### Finding the pressure that gives Ta2Al (P4_2/mnm) a target lattice parameter c

Target: a lattice parameter c of 5.1735 Å ± 0.0040 Å for Ta2Al (P4_2/mnm). The setting varied is pressure, and each run is an r2SCAN calculation in VASP 6.6.1. The available settings are limited to 0, 2.5, 5, 7.5 and 10 GPa.

At 0 GPa, the starting point, the result is 5.1961 Å. It is known that pressure usually shortens the lattice parameters. As the value at this point was too high, 5 GPa was chosen next and returned 5.1499 Å. The last two runs, joined by a straight line, point to about 2.4 GPa. Taking the nearest available setting, 2.5 GPa, gives 5.1726 Å. As this is close enough to the target of 5.1735 Å, no further runs were needed.